The aim is the biaxial strain in the (0001) plane at which the density of NbWSe2S2 (P3m1) comes to 7.20 g/cm³, within 0.01 g/cm³. The runs use PBE+D3(BJ) in VASP. Calculations are available only at -2.4, -1.6, -0.8 and 0 %.

At -0.8 %, the first run yields 7.30 g/cm³. The value so far is too high. Since stretching a crystal usually lowers its density, the next run uses 0 %, which gives 7.20 g/cm³. This is within the tolerance, so the search ends.